## Picking a crystal by its band gap among crystals of space group Pmn2_1 that contain oxygen

Take 9 crystals of space group Pmn2_1 that contain oxygen. We're looking for a band gap of 4.562 eV, to within 0.100 eV. We compute one candidate at a time, with r2SCAN in Quantum ESPRESSO 7.5. The structures weren't relaxed with the same method. That was done beforehand with PBEsol.

Here's the mean atomic mass of each candidate. That part is known already.

```
candidate	mean atomic mass (u)
KLaC2O6	30
RhIrO4	60
RuSO	50
BeCdO2	38
KLaSiCO6	31
YTi2AuO6	48
TaNbO5	51
ZnBeO2	27
Li3VO4	17
```

In crystals of space group Pmn2_1 that contain oxygen, earlier results link the two the other way round. A higher mean atomic mass mostly means a smaller band gap. We let that steer the choice.

Start with RuSO. It comes out at 1.665 eV.

Too low. So next we want a lower mean atomic mass. That's KLaC2O6, at 30 u. It gives 4.557 eV.

That matches 4.562 eV. This is the one. It took two runs.